### Matching a chosen Debye temperature within crystals of space group P31m that contain nitrogen

A Debye temperature of 636 K, to within 20 K, is wanted from among 12 crystals of space group P31m that contain nitrogen. The Debye temperature is worked out in MACE with MACE-MPA-0, one crystal at a time.

From earlier calculations, the candidates have the following values of volume per atom.

\begin{tabular}{lr}
\hline
candidate & volume per atom (Å³) \\
\hline
In6P5N & 24.3 \\
Al3Ga2InN6 & 11.8 \\
AlIn5N6 & 15.1 \\
B6As2PN3 & 9.7 \\
AlGa5N6 & 11.5 \\
TaNbN & 13.7 \\
ScGa3In2N6 & 13.6 \\
Sc2AlGa3P5N & 20.6 \\
Al6As3PN2 & 17.6 \\
Sc2AlGa3N6 & 12.4 \\
In6As3P2N & 25.7 \\
Sc3Al3Ga5BN12 & 11.5 \\
\hline
\end{tabular}

Earlier results suggest a rule for crystals of space group P31m that contain nitrogen. Those with a larger volume per atom mostly show a lower Debye temperature, and the next candidate is picked accordingly.

First candidate: Al6As3PN2. It gives 407 K.

Too low. The next candidate should have a smaller volume per atom, so B6As2PN3 (9.7 Å³) is tried. It gives 724 K.

Joining the last two points with a straight line gives a volume per atom near 11.9 Å³. Al3Ga2InN6, with 11.8 Å³, is nearest among the rest and gives 647 K.

The crystal matches the target of 636 K, so no further crystals need checking.